### Finding a crystal with a chosen maximum atomic spin moment among sheets that contain vanadium

This entry searches 10 sheets that contain vanadium for a maximum atomic spin moment of 1.22 μB. A deviation of 0.03 μB is accepted. Each candidate is calculated in turn with PBE in VASP 6.6.1. These calculations start from structures relaxed with PBEsol.

Earlier calculations provide the density of states near the Fermi level for all candidates. The table gives them.

| candidate | DOS within 0.2 eV of the Fermi level (states/eV per atom) |
|---|---|
| VW2Se2S4 | 0.395 |
| HfVSe4 | 0.424 |
| ZrVS4 | 0.503 |
| ZrTiVS6 | 0.469 |
| HfVTe4 | 0.508 |
| VBrO | 0.769 |
| VBiSb2Br2 | 0.627 |
| HfTiVS6 | 0.445 |
| HfVS4 | 0.444 |
| TiVTe4 | 0.554 |

This search draws on earlier results for sheets that contain vanadium. In those, the maximum atomic spin moment was mostly larger when the density of states near the Fermi level was higher. The next candidate is chosen accordingly.

Candidate one is HfTiVS6. The calculated value is 0.87 μB. A result that is too low calls for a higher density of states near the Fermi level. The candidate TiVTe4 has 0.554 states/eV per atom. It yields 1.22 μB. This crystal meets the target of 1.22 μB. The search ends here.